Searching crystals of space group P-3m1 for a target entropy at 298 K

We searched 11 crystals of space group P-3m1 for an entropy at 298 K of 25.3 J/(K·mol of atoms) within 0.9 J/(K·mol of atoms), calculating one candidate at a time with PET-OMAD-S in UPET 0.3.1.

From earlier calculations, the candidates have the following volumes per atom:

```
candidate	volume per atom (Å³)
InAuPd2	16.7
ZnBe2Cu3	10.5
Ca3TlCd2	27.1
AlIn2N3	11.1
Rb2PtC2	25.6
SrCd2P2	23.1
SrZn2N2	13.2
Hf2TaC2N	11.5
Al3Pt2	15.9
Y3AgIr2	20.3
Sc3AuRh2	17.0
```

The choice is guided by earlier results for crystals of space group P-3m1: where the volume per atom is larger, the entropy at 298 K is mostly higher.

We start with SrCd2P2, which gives 36.7 J/(K·mol of atoms).

Above the target, hence Al3Pt2 next, whose volume per atom of 15.9 Å³ is smaller. Result: 29.5 J/(K·mol of atoms).

A linear estimate from the last two results points to a volume per atom near 11.7 Å³, so we take Hf2TaC2N (11.5 Å³), the nearest remaining, and get 20.5 J/(K·mol of atoms).

A straight line through the last two results puts the target at a volume per atom of about 13.8 Å³. Closest among those left is SrZn2N2 (13.2 Å³), which gives 24.9 J/(K·mol of atoms).

The target, 25.3 J/(K·mol of atoms), is met within tolerance, so the search ends with this crystal after four runs.